To find the share of O replaced by S that gives MgO (rock salt) a mean nearest-neighbour distance of 2.3697 Å (within 0.0200 Å), I ran VASP with PBEsol at several settings. We can only run it at 0, 25, 50 and 100 %.

At 25 %, the result was 2.2673 Å. That was below the target, and one run can't show the direction. A second run at 50 % gave 2.3782 Å.

This lies within the tolerance of the target. The search took two runs. Between the runs, an interpolation puts exactly 2.3697 Å near 48.1 %.